Question: which of 15 crystals that contain tellurium reaches a formation energy of -0.50 eV/atom, to within 0.04 eV/atom? Candidates are run one after another with PBE+D3(BJ) in VASP.

The table below lists the mean nearest-neighbour distance of each candidate, as found in earlier calculations.

```json
[
  {"candidate": "Re2WSnTe8", "structure": "Pm", "mean nearest-neighbour distance (Å)": 2.75},
  {"candidate": "GaIn3Te4", "structure": "Cm", "mean nearest-neighbour distance (Å)": 2.74},
  {"candidate": "Bi3Te2S", "structure": "P-3m1", "mean nearest-neighbour distance (Å)": 2.99},
  {"candidate": "PtTe", "structure": "R-3m", "mean nearest-neighbour distance (Å)": 2.60},
  {"candidate": "BiSb3Te6", "structure": "Pm", "mean nearest-neighbour distance (Å)": 3.03},
  {"candidate": "ZrWTeS3", "structure": "P3m1", "mean nearest-neighbour distance (Å)": 2.54},
  {"candidate": "Sb2Te2S", "structure": "R3m", "mean nearest-neighbour distance (Å)": 2.90},
  {"candidate": "NbMoTe2Se2", "structure": "Pm", "mean nearest-neighbour distance (Å)": 2.62},
  {"candidate": "Sb2P2Te3Se3", "structure": "Pm", "mean nearest-neighbour distance (Å)": 2.59},
  {"candidate": "WMoTeSe3", "structure": "Pmc2_1", "mean nearest-neighbour distance (Å)": 2.56},
  {"candidate": "SnTeSe", "structure": "P-6m2", "mean nearest-neighbour distance (Å)": 2.95},
  {"candidate": "In2Bi2Te3", "structure": "R-3m", "mean nearest-neighbour distance (Å)": 3.00},
  {"candidate": "In2Te5", "structure": "Cmc2_1", "mean nearest-neighbour distance (Å)": 2.83},
  {"candidate": "ZrHfTe2Se2", "structure": "Pm", "mean nearest-neighbour distance (Å)": 2.73},
  {"candidate": "Nb3WTeSe7", "structure": "P3m1", "mean nearest-neighbour distance (Å)": 2.60}
]
```

For crystals that contain tellurium, earlier results point to a rule: a larger mean nearest-neighbour distance usually means a higher formation energy. That guides the choice of candidates.

We start with GaIn3Te4, which gives -0.26 eV/atom. That is too high, so next comes a crystal with a smaller mean nearest-neighbour distance: NbMoTe2Se2, at 2.62 Å. It gives -0.51 eV/atom. That matches the target of -0.50 eV/atom, so the search ends here.